**CdSe (wurtzite): finding the pressure that gives a target lattice parameter c**

Using LDA in VASP, we searched for the pressure at which CdSe (wurtzite) has a lattice parameter c of 6.897 Å, within 0.009 Å. Only 0, 2, 4 and 6 GPa are available as settings for the runs.

At 4 GPa, the result is 6.833 Å.

The current result is too low. Because pressure usually shortens the lattice parameters, the search moved to 2 GPa, which gave 6.891 Å.

The target was 6.897 Å, and this result is within the tolerance. The search ended after two runs.